# Share of Sb replaced by Bi as a control on the mean nearest-neighbour distance of Y4Sb2S3 (P-6m2)

We ask at which share of Sb replaced by Bi the mean nearest-neighbour distance of Y4Sb2S3 (P-6m2) reaches 2.797 Å, within 0.001 Å, and answer this with calculations using PBEsol in VASP 6.6.1. Only the settings 0, 25, 50, 75 and 100 % enter the calculations, so the answer must come from among them.

A first run at 25 % returns 2.787 Å.

We need a second point to find the direction, as the result is too low. At 75 %, the calculation yields 2.797 Å.

This is within the tolerance of the target value, so the search ends.